This memo tracks a search: for VSiC2 (P3m1), what biaxial strain in the (0001) plane brings the in-plane stress to -3.593 GPa within 0.600 GPa? Each run uses PET-OMAD-S in UPET. The settings available for runs are -1.6, -0.8, +0.8 and +1.6 %, and only those.

At +1.6 %, the first result is 6.264 GPa. So far the result is too high. We know that more stretching needs more tensile stress, so that points to -0.8 % as the next setting. It gives -3.224 GPa. Good enough: it is inside the tolerance band around -3.593 GPa, so no further runs are needed.